Which pressure gives Ta2C (CdI2 type) a mean nearest-neighbour distance of 2.186 Å, within 0.001 Å? We address this with r2SCAN calculations in VASP. Calculations are available only at 0, 2.5, 5 and 7.5 GPa.

Our first run uses 0 GPa and returns 2.192 Å.

The result to date is too high. The next step follows from the fact that pressure usually brings the atoms closer together. Setting 5 GPa gives 2.181 Å.

Fitting a straight line to the last two points gives roughly 2.7 GPa. The nearest setting we can use is 2.5 GPa. It returns 2.186 Å.

The search is complete after three runs, as this result lies within the tolerance.

All runs are listed below in the order in which they were made.

| pressure (GPa) | mean nearest-neighbour distance (Å) |
|---|---|
| 0 | 2.192 |
| 5 | 2.181 |
| 2.5 | 2.186 |